## Searching crystals with the spinel structure for a crystal with a given volume per atom

The task is to find which of 11 crystals with the spinel structure has a volume per atom of 9.43 Å³, within 0.40 Å³. The volume per atom is calculated for one candidate at a time with WC in SIESTA 5.4.2. The mean atomic mass of each candidate is already known and is listed below.

```
candidate  mean atomic mass (u)
Mg2ZrO4                    29.1
Mg2SnO4                    33.0
ZnIn2O4                    51.3
In2CdO4                    58.0
Mg2SiO4                    20.1
MgSc2S4                    34.6
MgIn2S4                    54.6
NaTi2O4                    26.1
V2CuSe4                    68.8
Al2CuSe4                   61.9
Cr2CuSe4                   69.1
```

Earlier results for crystals with the spinel structure show that those with a higher mean atomic mass mostly have a larger volume per atom. The search uses this to choose the next candidate.

1. Calculation of In2CdO4 comes first and gives 14.16 Å³.
2. With the value too high, Mg2SnO4 follows, with a lower mean atomic mass of 33.0 u. It yields 11.55 Å³.
3. Too high. The next candidate, NaTi2O4, has a lower mean atomic mass of 26.1 u and gives 11.48 Å³.
4. Since the value is above the target, a crystal with a lower mean atomic mass is chosen next. This is Mg2SiO4, at 20.1 u, and it gives 9.52 Å³.

The value meets the target 9.43 Å³ within the tolerance, so this crystal is the result of the search.